The aim is to find, among 11 crystals that contain calcium, one with a formation energy of -1.9823 eV/atom (tolerance 0.1000 eV/atom). Each candidate is calculated in turn with LDA in SIESTA 5.4.2.

Each candidate's volume per atom, from earlier calculations:

```
candidate          volume per atom (Å³)
CaP2C (R-3m)                      25.35
Ca2ScTaO6 (Fm-3m)                 12.37
CaSb2O6 (P-31m)                   13.23
CaGe2 (CdI2 type)                 21.92
CaSO4 (Cmcm)                      11.97
CaMoO4 (I4_1/a)                   12.14
SrCaO2 (Pnma)                     14.97
CaAgAs (P6_3/mmc)                 20.96
CaMg2BiAs (P3m1)                  25.35
CaMg14Ta (P-6m2)                  21.62
Ca3SnO (Pm-3m)                    20.90
```

The choice is guided by earlier results for crystals that contain calcium: where the volume per atom is larger, the formation energy is mostly higher. The first candidate is CaGe2, with a formation energy of -0.5764 eV/atom. Since the value is too high, we pick SrCaO2 with its smaller volume per atom (14.97 Å³) and obtain -3.2835 eV/atom. Since the value is too low, we pick Ca3SnO with its larger volume per atom (20.90 Å³) and obtain -1.9871 eV/atom. That matches -1.9823 eV/atom within tolerance, and this crystal is the one looked for, found after three runs.